**The mean nearest-neighbour distance of Cu4SbAs (P4mm) as a function of biaxial strain in the (001) plane**

The aim was to find the biaxial strain in the (001) plane at which the mean nearest-neighbour distance of Cu4SbAs (P4mm) came to 2.538 Å, within 0.001 Å. The runs used PBE in Quantum ESPRESSO 7.5. Only a fixed set of settings was available for the simulations: 0, +0.75, +1.5 and +2.25 %.

A first calculation at 0 % yielded 2.549 Å.
An extreme setting opened the search and produced a value above the target. The next step therefore went the only way left, to +1.5 %, where the result was 2.542 Å.
Drawing a straight line through the two latest results suggested about +2.36 %. The nearest setting, +2.25 %, gave 2.539 Å.
This result fell within the tolerance, so no further runs were needed. In all, the search took three runs.